A crystal with a target formation energy among crystals that contain hafnium

The aim is to find which of 12 crystals that contain hafnium has a formation energy of −0.95 eV/atom, within 0.10 eV/atom. The formation energy is calculated for one candidate at a time, with PBE in GPAW. The candidates are listed below together with their mean nearest-neighbour distance. Each value is taken from earlier calculations.

```
candidate  structure  mean nearest-neighbour distance (Å)
HfWSi2        P4/mmm                                 2.68
Hf3GeO8         C2/m                                 2.00
HfZn2SiO6         R3                                 1.88
HfCrC           Pnma                                 2.07
Li2HfCoP2      P-4m2                                 2.54
Zr2HfNbO8      P-4m2                                 2.06
Hf6Sn2B        P-62m                                 2.76
Zr2HfC3        P-3m1                                 2.34
HfMoN2           P-6                                 2.10
Hf2ZnGeP4        I-4                                 2.46
Hf4CN3          Pmmm                                 2.27
ZrHfO4         P-4m2                                 2.08
```

Earlier results for crystals that contain hafnium show that those with a larger mean nearest-neighbour distance mostly have a higher formation energy. This guides the choice of candidates.

1. The first candidate is Hf4CN3. Its formation energy comes out as −1.55 eV/atom.
2. Since the result is too low, Hf2ZnGeP4 is chosen next for its larger mean nearest-neighbour distance of 2.46 Å. It yields −0.33 eV/atom.
3. A straight line through the last two results puts the target at a mean nearest-neighbour distance of about 2.36 Å. Of the crystals left, Zr2HfC3 comes nearest (2.34 Å) and gives −0.96 eV/atom.

This crystal is therefore the one that was sought.